Required share of S replaced by Te for a given maximum gap near the Fermi level of AlAgS2 (P3m1)

For AlAgS2 (P3m1) I looked for the share of S replaced by Te that gives a maximum gap near the Fermi level of 1.76 eV, accepting a deviation of up to 0.03 eV. The calculations were done with PBEsol in the unnamed plane-wave code. I can run the calculation at 0, 2.78, 5.56 and 12.5 % and at no other setting.

The first run, at 12.5 %, gives 1.08 eV.

I began at one end of the available settings. The value was too low, so the only settings left to try were on one side, and I continued with 5.56 %. It gave 1.36 eV.

The direction was right, but the step was too short. The next run is at 2.78 %, with 1.44 eV.

Closer, but still short of the target. Going further, to 0 %, gives 1.78 eV.

This is close enough to the target of 1.76 eV, and the search ends after four runs.